The question here is at which biaxial strain in the (001) plane the density of NiAg2Sn (Pm) comes to 9.21 g/cm³, to within 0.02 g/cm³. Calculations with PBE in VASP are used to find it. Keep in mind that runs are possible at 0, +1.2, +2.4 and +3.6 % and at no other settings.

Our starting point is 0 %. There the result is 9.33 g/cm³. The result is too high. Physics helps with the next choice here: stretching a crystal usually lowers its density. Following this, we move to +2.4 %, which gives 9.11 g/cm³. A straight line through the last two runs reaches the target at about +1.3 %. The nearest setting available is +1.2 %, which gives 9.22 g/cm³. Since this falls within the tolerance, the search ends after three runs.